Search over thickness of a film with (10-10) faces for a specified electron affinity of CuCl (wurtzite)

At what thickness of a film with (10-10) faces does CuCl (wurtzite) have an electron affinity of 4.21 eV, within 0.01 eV? This is determined by calculation, using PBE in VASP. Calculations can only be run at the following settings: 6.6, 10, 13.3 and 16.6 Å.

The initial run was made at 6.6 Å and gave 3.97 eV. Because the first setting was at the edge of the range and its value was too low, the remaining settings all lie in one direction. 10 Å follows and returns 4.14 eV. Moving the right way, but not far enough: the search continued to 16.6 Å, giving 4.23 eV. The target lies between the results at 10 Å and 16.6 Å, so the next run was at 13.3 Å, between them. It gives 4.21 eV. This meets the target of 4.21 eV within tolerance. The search is complete after four runs.